## Search among crystals that contain copper for a target heat capacity at 300 K

Calculations with PBEsol in Quantum ESPRESSO are run on 13 crystals that contain copper, one after the other, until one has a heat capacity at 300 K of 19.55 J/(K·mol of atoms) within 0.20 J/(K·mol of atoms). Earlier calculations provide the mean nearest-neighbour distance for all candidates. They are listed here.

<table>
<tr><th>candidate</th><th>mean nearest-neighbour distance (Å)</th></tr>
<tr><td>YScCu2 (Heusler)</td><td>2.87</td></tr>
<tr><td>Cu2Au (cubic Laves)</td><td>2.55</td></tr>
<tr><td>NbAlCu2 (Heusler)</td><td>2.61</td></tr>
<tr><td>Y4CuIr3 (Im-3m)</td><td>2.94</td></tr>
<tr><td>Al2InCu3O6 (C2/m)</td><td>1.88</td></tr>
<tr><td>Ba2CuClO2 (R-3m)</td><td>2.29</td></tr>
<tr><td>LiZnCu2 (Heusler)</td><td>2.49</td></tr>
<tr><td>GaCuO2 (P6_3/mmc)</td><td>1.88</td></tr>
<tr><td>Al2CuRh (P4/mmm)</td><td>2.57</td></tr>
<tr><td>NiCu3 (Cu3Au type)</td><td>2.50</td></tr>
<tr><td>LiCu (P4/mmm)</td><td>2.50</td></tr>
<tr><td>GaCuSe2 (I-42d)</td><td>2.39</td></tr>
<tr><td>Al2CuIr (P4/mmm)</td><td>2.56</td></tr>
</table>

For crystals that contain copper, a larger mean nearest-neighbour distance mostly goes with a higher heat capacity at 300 K. The choice of candidate follows this. Cu2Au is calculated first. The heat capacity at 300 K is 25.00 J/(K·mol of atoms). To bring the value down, a crystal with a smaller mean nearest-neighbour distance is chosen. This is GaCuO2 (1.88 Å), which gives 19.48 J/(K·mol of atoms). This crystal is the one that was looked for.